# A search of chlorine-doped crystals by maximum gap near the Fermi level

This section searches 15 chlorine-doped crystals for one with a maximum gap near the Fermi level of 1.68 eV. A deviation of 0.10 eV is allowed. Each candidate is calculated separately with PBEsol in VASP 6.6.1. Earlier calculations give the change in volume per atom for every candidate. We collect them in the following table.

| candidate | crystal structure | defect | change in volume (%) |
|---|---|---|---|
| ZnCd4Se2S3 | R3m | Cl-doped, cell of 30 atoms | 2.1 |
| AlInCdO4 | R3m | Cl-doped, cell of 28 atoms | 3.9 |
| ZnSiO3 | Imm2 | Cl-doped, cell of 30 atoms | 7.2 |
| MgCdS2 | R3m | Cl-doped, cell of 28 atoms | 2.4 |
| ZnCd3Se2S2 | P3m1 | Cl-doped, cell of 32 atoms | 1.1 |
| MgSiO3 | C2/m | Cl-doped, cell of 30 atoms | 3.7 |
| Al2O3 | R3m | Cl-doped, cell of 35 atoms | 5.6 |
| HfTi3O8 | C222 | Cl-doped, cell of 36 atoms | 2.1 |
| NaInS2 | R-3m | Cl-doped, cell of 28 atoms | 1.2 |
| Mg3TeSeS | Imm2 | Cl-doped, cell of 30 atoms | 1.8 |
| MgSc2Se4 | I4_1/amd | Cl-doped, cell of 28 atoms | -0.6 |
| ZnS | zinc blende | Cl-doped, cell of 32 atoms | 2.5 |
| Be4TeO7 | F-43m | Cl-doped, cell of 48 atoms | 4.1 |
| Al3GaO6 | R3 | Cl-doped, cell of 40 atoms | 4.9 |
| SrTiO3 | P4/mbm | Cl-doped, cell of 30 atoms | 4.3 |

The choice of candidate follows earlier results. For chlorine-doped crystals, the change in volume per atom and the maximum gap near the Fermi level mostly rise together. The first crystal to be calculated is Cl-doped HfTi3O8. It gives 2.41 eV. This is too high. The next choice is Cl-doped ZnCd3Se2S2, which has a smaller change in volume per atom of 1.1 %. Its result is 0.45 eV. The last two results define a straight line. On this line, the target lies at a change in volume per atom of about 1.7 %. The next candidate is Cl-doped Mg3TeSeS, with 1.8 %. It gives 1.67 eV. This crystal meets the target. No further candidates need to be checked.